Search over strain along the line at right angles to a shortest lattice vector under uniaxial stress for BiSb3S6 (single layer). Target film height: 5.42 Å within 0.01 Å. Each run is a PET-MAD-S 1.6 calculation in UPET. Calculations can be done for 0, +0.5, +1 and +2 % and for no other settings.

Starting point: 0 %. Result: 5.47 Å.

Run one was at an extreme setting. The value was above the target. Only one direction is left to search. +1 % was tried next. Result: 5.42 Å. This is within the tolerance. The search ends here.